I want to know at which pressure the density of Si3Ge2SnC2 (Cm) comes to 5.073 g/cm³, within 0.010 g/cm³. To find out, I run r2SCAN calculations in VASP 6.6.1. For this question, I am limited to 0, 1.5, 3 and 6 GPa.

My first run is at 3 GPa. The result is 4.949 g/cm³.

My result is too low at this point. Since pressure raises the density, the next setting should be 6 GPa. It gives 5.072 g/cm³. This result lies within the tolerance of the target value, so no further run is needed.